Our aim is a volume per atom of 21.67 Å³ for SiGe (P-6m2), within 0.03 Å³, by choosing the biaxial strain in the (10-10) plane. We find the right setting through PBE calculations done with CP2K 2026.2. Only the following settings can be computed: -1.5, -1, -0.5 and 0 %.

The first run, at 0 %, gives 22.05 Å³. The result is too high. Physics helps with the next choice here: stretching a crystal usually gives it more volume. Following this, we move to -0.5 %, which gives 21.87 Å³. A linear estimate from the last two runs points to about -1.06 %. The nearest setting we can use is -1 %, and it gives 21.69 Å³. The run at -1 % gives 21.69 Å³, close enough to 21.67 Å³, and the search ends after three runs.